Which of the crystals that contain yttrium reaches a target band gap

The question is which of 10 crystals that contain yttrium has a band gap of 1.8 eV, within 0.1 eV. To answer it, the band gap is calculated with BLYP in Quantum ESPRESSO, one candidate after the other. The structures used here come from an earlier relaxation with PBE.

Each candidate is listed here with its mean atomic mass, which needs no new calculation.

<table>
<tr><th>candidate</th><th>mean atomic mass (u)</th></tr>
<tr><td>YGaN2 (I4_1/amd)</td><td>46.7</td></tr>
<tr><td>LuYO3 (P3m1)</td><td>62.4</td></tr>
<tr><td>YScSi2O7 (C2/m)</td><td>27.5</td></tr>
<tr><td>YAlSi2O7 (C2/m)</td><td>25.8</td></tr>
<tr><td>YAlN2 (I4_1/amd)</td><td>36.0</td></tr>
<tr><td>Y2AlBN4 (Cm)</td><td>34.0</td></tr>
<tr><td>Y2ScInO6 (R3)</td><td>43.4</td></tr>
<tr><td>YBi2ClO4 (P4/mmm)</td><td>75.8</td></tr>
<tr><td>YGa5Co (P4/mmm)</td><td>70.9</td></tr>
<tr><td>YInN2 (I4_1/amd)</td><td>57.9</td></tr>
</table>

Among crystals that contain yttrium, a higher mean atomic mass mostly goes with a smaller band gap, according to earlier results. The search uses this to choose the next candidate.

The first candidate is YGa5Co, and its band gap comes out as 0.0 eV. The result lies below the target. The next candidate therefore has a lower mean atomic mass: YGaN2, at 46.7 u, which gives 1.8 eV. The result is close enough to 1.8 eV, so this crystal is the one the search was looking for.